We seek the biaxial strain in the (100) plane at which Hf2TiSiO8 (Cmm2) has a mean nearest-neighbour distance of 1.8804 Å, within 0.0020 Å. The calculations use PBE in Quantum ESPRESSO. The available settings are -2, -1, 0, +1 and +2 %. No others can be used.

First run: at 0 %, the value is 1.9092 Å.

The value so far is too high. We know that stretching a crystal usually moves its atoms apart. The next setting is therefore -1 %. It gives 1.8960 Å.

A straight line through the last two runs reaches the target at about -2.2 %. The nearest available setting is -2 %. It gives 1.8815 Å.

The result is close enough to 1.8804 Å. No further run is needed.